Which of 11 crystals that contain zinc has an effective electron mass of 0.256 mₑ, within 0.010 mₑ? The effective electron mass is calculated with PBEsol in VASP, one candidate at a time. Earlier calculations give the band gap of each candidate:

```json
[
  {"candidate": "ZnP2O6", "structure": "Cc", "band gap (eV)": 4.838},
  {"candidate": "Zn4AlGaAg2Se8", "structure": "Amm2", "band gap (eV)": 0.839},
  {"candidate": "Zn2HgS3", "structure": "R3m", "band gap (eV)": 0.669},
  {"candidate": "Mg2ZnCdSe2S2", "structure": "Cmm2", "band gap (eV)": 1.818},
  {"candidate": "BaZnTeSe", "structure": "R3m", "band gap (eV)": 0.957},
  {"candidate": "Hf2ZnHgO6", "structure": "R3", "band gap (eV)": 1.652},
  {"candidate": "Zn2BeHgTe4", "structure": "C2", "band gap (eV)": 0.932},
  {"candidate": "Zn4TeSeS2", "structure": "P-42m", "band gap (eV)": 1.072},
  {"candidate": "ZnAlNO", "structure": "Pmc2_1", "band gap (eV)": 1.918},
  {"candidate": "ZnAu2SiSe2S2", "structure": "C2", "band gap (eV)": 0.622},
  {"candidate": "Mg2Zn2CdO5", "structure": "Imm2", "band gap (eV)": 0.844}
]
```

Among crystals that contain zinc, a larger band gap mostly goes with a larger effective electron mass, as earlier results show. The search uses this to pick candidates.

For the first candidate, Zn2HgS3, the result is 0.104 mₑ. The result is too low. With a larger band gap of 1.918 eV, ZnAlNO is next and gives 0.252 mₑ. With 0.252 mₑ, ZnAlNO meets the target after two runs.